The question here is which of 14 crystals of space group P-42m has a volume per atom of 12.2 Å³, to within 0.6 Å³. We calculate the volume per atom for one candidate at a time with PET-OMat-S in UPET 0.3.1.

Below, each candidate is listed with its known mean atomic mass.

<table>
<tr><th>candidate</th><th>mean atomic mass (u)</th></tr>
<tr><td>Ti4H5</td><td>22</td></tr>
<tr><td>Si14SnPb</td><td>45</td></tr>
<tr><td>Si14GeSn</td><td>37</td></tr>
<tr><td>Si5Sn2C</td><td>49</td></tr>
<tr><td>Ga2Au4Sn4BiSb</td><td>144</td></tr>
<tr><td>Ga2FeSe4</td><td>73</td></tr>
<tr><td>MgCdCu4Sn2S8</td><td>55</td></tr>
<tr><td>Mg4Te2SeS</td><td>58</td></tr>
<tr><td>NaLi2HfCuSe4</td><td>66</td></tr>
<tr><td>Si5SnC2</td><td>35</td></tr>
<tr><td>In4As2PN</td><td>82</td></tr>
<tr><td>Zr2HfTiO8</td><td>45</td></tr>
<tr><td>Zr3HfO8</td><td>48</td></tr>
<tr><td>Mg2CdCu3P4</td><td>48</td></tr>
</table>

For crystals of space group P-42m, previous results suggest that the volume per atom is usually larger when the mean atomic mass is higher. This steers the search.

Starting with Ga2Au4Sn4BiSb, the result is 25.3 Å³.

This is above the target, so we move to a crystal with a lower mean atomic mass, namely In4As2PN (82 u), which gives 24.9 Å³.

Too high, then, so we look for a lower mean atomic mass and pick Si5SnC2 (35 u). The result is 16.0 Å³.

The result is too high. Choosing a lower mean atomic mass, we take Ti4H5, whose mean atomic mass is 22 u, and get 9.1 Å³.

We have stopped the search here. The closest value we found was 9.1 Å³, for Ti4H5, whereas the results to date and the guiding rule put the mean atomic mass of the wanted crystal between 22 u and 35 u. None of the candidates not yet tried lies within that window.